Among 10 crystals that contain cobalt, the aim was a density of 5.69 g/cm³ to within 0.30 g/cm³. Each candidate was calculated in turn with HSE06 in the unnamed code. The mean atomic mass was already known for each candidate and is listed below.

| candidate | structure | mean atomic mass (u) |
|---|---|---|
| TaNb5Co4Cu2 | I4/mmm | 84 |
| CoAs2O6 | P-31m | 34 |
| MnCoIrGe | F-43m | 95 |
| Al4Co2CuRu | I4/mmm | 49 |
| CoAu3 | Cu3Au type | 162 |
| MnCoF6 | R-3 | 28 |
| HfV3Co4 | Im-3m | 71 |
| LiCo2Ge | Heusler | 49 |
| CoPtCl6 | R-3 | 58 |
| Al5CoPd3 | Imm2 | 57 |

In earlier results for crystals that contain cobalt, the density was mostly higher when the mean atomic mass was higher. The candidates were chosen with this in mind.

1. We started with TaNb5Co4Cu2, which gave 9.89 g/cm³.
2. To bring the value down, we picked CoAs2O6, with a lower mean atomic mass of 34 u, and obtained 5.68 g/cm³.

That matched the target of 5.69 g/cm³, so the search stopped after two runs.